Our target is a density of 6.32 g/cm³ for Cd2Sn2TeSe3 (Pmmm), within 0.01 g/cm³, and the setting to vary is the biaxial strain in the (001) plane. Each run is a PBE calculation in VASP. The calculations can only be run at a fixed set of settings, however: 0, +0.75, +1.5 and +2.25 %.

A first calculation at 0 % comes out at 6.37 g/cm³. So far the value is too high. Since stretching a crystal usually lowers its density, the next setting to try is +1.5 %, which gives 6.26 g/cm³. Drawing a straight line through the two most recent results puts the target near +0.68 %. We run at +0.75 %, the closest setting on offer, and get 6.32 g/cm³. This falls within the tolerance of the target, and the search ends after three runs.